At which biaxial strain in the (0001) plane does the volume per atom of LaCl3 (P6_3/m) reach 24.5 Å³, within 0.1 Å³? Calculations with PBEsol in VASP are used to find out. For this, the options are -4.5, -3, -1.5 and 0 %, with nothing outside that list.

The search opens with a run at -3 %. The result is 24.9 Å³. The value so far is too high. Since stretching a crystal usually gives it more volume, the next run uses -4.5 %, which gives 24.4 Å³. Close enough to 24.5 Å³, so no further runs are needed. For exactly 24.5 Å³, interpolating between the runs gives a setting of about -4.20 %.